### Finding the biaxial strain in the (0001) plane that gives SiC (P6_3mc) the wanted mean nearest-neighbour distance

For SiC (P6_3mc), we search for the biaxial strain in the (0001) plane that gives a mean nearest-neighbour distance of 1.880 Å within 0.002 Å, calculating each setting with SevenNet-l3i5 in SevenNet 0.13.0. Keep in mind that calculations are available only at -3, -2, -1 and 0 %, so the answer has to be one of these settings.

A first run at 0 % gives 1.894 Å.

So far the result is too high. Recall that stretching a crystal usually moves its atoms apart. Following that, we try -2 % next and obtain 1.869 Å.

Drawing a straight line through the last two results, we expect the target at about -1.1 %. The nearest setting we can use is -1 %, and it gives 1.881 Å.

That is within the tolerance, which ends the search after three runs.